Which of 15 point defects in crystals that contain gallium has a substitution energy of 1.42 eV, within 0.20 eV? The substitution energy is calculated one candidate at a time with PBEsol in VASP 6.6.1.

Earlier calculations provide the change in volume per atom for all candidates. They are listed here.

| candidate | crystal structure | defect | change in volume (%) |
|---|---|---|---|
| GaIr | CsCl type | Al-doped, cell of 32 atoms | −0.139 |
| Al4Ga2As5P | Cm | Sn-doped, cell of 36 atoms | 1.436 |
| Al2GaIn2P5 | R3m | Si-doped, cell of 30 atoms | 0.558 |
| GaAlAs2 | R3m | Sn-doped, cell of 28 atoms | 2.641 |
| AlGa3PN3 | P3m1 | S-doped, cell of 32 atoms | 4.621 |
| AlGa3In4N8 | P3m1 | Pb-doped, cell of 48 atoms | 0.902 |
| GaInSb2 | R3m | Mg-doped, cell of 28 atoms | 0.276 |
| ScAl2GaO6 | R3 | Zn-doped, cell of 40 atoms | 1.499 |
| V6GaSi | Pm-3 | Ge-doped, cell of 32 atoms | −0.137 |
| Al3Ga3Sb2P4 | Pmm2 | Te-doped, cell of 24 atoms | 0.144 |
| Ga2In3Sb3As2 | Cm | Si-doped, cell of 30 atoms | −0.670 |
| AlGaIn2O6 | P-6m2 | Sn-doped, cell of 30 atoms | 1.198 |
| Al2GaInN4 | P-42m | Si-doped, cell of 32 atoms | 0.131 |
| GaAl3N4 | Pm-3m | Ti-doped, cell of 32 atoms | 0.562 |
| V3Ga3N8 | P-6 | O-doped, cell of 28 atoms | 0.259 |

In earlier results for point defects in crystals that contain gallium, change in volume per atom and substitution energy mostly rise together. We pick candidates with this in mind.

First candidate: Pb-doped AlGa3In4N8. Result: 2.01 eV.

To bring the value down, a crystal with a smaller change in volume per atom is chosen. This is Si-doped Al2GaIn2P5 (0.558 %), which gives 1.76 eV.

A straight line through the last two results puts the target at a change in volume per atom of about 0.090 %. Of those left, Si-doped Al2GaInN4 is nearest, with 0.131 %. It gives 1.55 eV.

This crystal matches the target. No further candidates are needed.